Here, 11 point defects in crystals that contain tellurium are candidates, and the task is to find one whose change in volume per atom is 1.08 %, within 0.10 %. Change in volume per atom is calculated for each in turn with rev-vdW-DF2 in VASP. Values of the distance to the site's neighbours from earlier calculations are collected below for all candidates.

| candidate | crystal structure | defect | mean distance to neighbours (Å) |
|---|---|---|---|
| Te | P3_221 | 5.56% Bi, +1.6% biaxial strain in the (0001) plane | 3.013 |
| Mo2TeSe3 | P-6m2 | Cl-doped, cell of 36 atoms | 2.465 |
| GeSb2Te2S2 | R3m | Pb-doped, cell of 28 atoms | 3.045 |
| WTeSe | P-6m2 | 25% Ta | 2.791 |
| Mo2TeS3 | P3m1 | Se-doped, cell of 24 atoms | 2.529 |
| HfPt3Te4Se4 | P3m1 | P-doped, cell of 36 atoms | 2.375 |
| Ga2In2Te3S | P3m1 | 25% Mg | 2.570 |
| HfTiTe2Se2 | Pm | Sb-doped, cell of 24 atoms | 2.887 |
| GeBi2Sb2Te7 | P3m1 | I-doped, cell of 36 atoms | 3.297 |
| HfMoTe2S2 | P-6m2 | 12.5% Bi | 3.258 |
| ZrWTe2Se2 | P3m1 | Ga-doped, cell of 24 atoms | 2.767 |

In earlier results for point defects in crystals that contain tellurium, crystals with a larger distance to the site's neighbours mostly show a larger change in volume per atom, and the candidates are chosen accordingly.

The search begins with Pb-doped GeSb2Te2S2, which gives 0.21 %. I-doped GeBi2Sb2Te7 follows, as its distance to the site's neighbours of 3.297 Å is larger and the last result was too low. The result is 1.06 %. With the target of 1.08 % met within the tolerance, this crystal is the one that was looked for.